Question: which of 11 crystals that contain tantalum has a shear modulus of 212.93 GPa, within 6.00 GPa? We calculate the shear modulus with PET-OMat-S in UPET 0.3.1, one candidate at a time.

For every candidate, the formation energy is available from earlier calculations. They are listed below.

```
candidate	structure	formation energy (eV/atom)
Ta2Nb3N5	C2	-1.17
TaNbN2	C2	-1.12
TaNb5N6	Pmm2	-1.16
HfTa2Si9C12	P31m	-0.09
TaCo5	C2/m	-0.07
TaCoNiSi2	I-4m2	-0.49
TaRu9W2	P-3m1	-0.08
Ti2TaRu3	P4/mmm	-0.61
ZrTa3Si4	Pmmm	-0.28
Ta2NbC3	C2/c	-0.60
TiTaMo4	Amm2	-0.11
```

In earlier results for crystals that contain tantalum, formation energy and shear modulus mostly move in opposite directions: a higher formation energy, a lower shear modulus. That tells us where to look.

1. The first crystal calculated is Ta2Nb3N5. Result: 220.82 GPa.
2. Since that is too high, we pick a crystal with a higher formation energy, namely TaNbN2 at -1.12 eV/atom. It gives 215.04 GPa.

That matches the target of 212.93 GPa, so this crystal is the one, found after two runs.